**Finding the biaxial strain in the (001) plane that gives HgTe (zinc blende) a chosen mean nearest-neighbour distance**

The aim here is to find the biaxial strain in the (001) plane at which the mean nearest-neighbour distance of HgTe (zinc blende) reaches 2.8192 Å, to within 0.0010 Å. This was done with calculations using r2SCAN+SOC in VASP 6.6.1. Only a fixed set of settings was available for the calculations, namely -4.5, -3, -1.5 and 0 %, so the answer has to be one of these.

Starting at 0 % gives a value of 2.8432 Å. It is known that stretching a crystal usually moves its atoms apart. As the result up to this point was too high, this pointed towards −3 %, which gave 2.8266 Å.

The last two runs, joined by a straight line, point to about −4.3 %. At −4.5 %, the closest setting to that, the value is 2.8190 Å. This is within the tolerance, so the search ended here.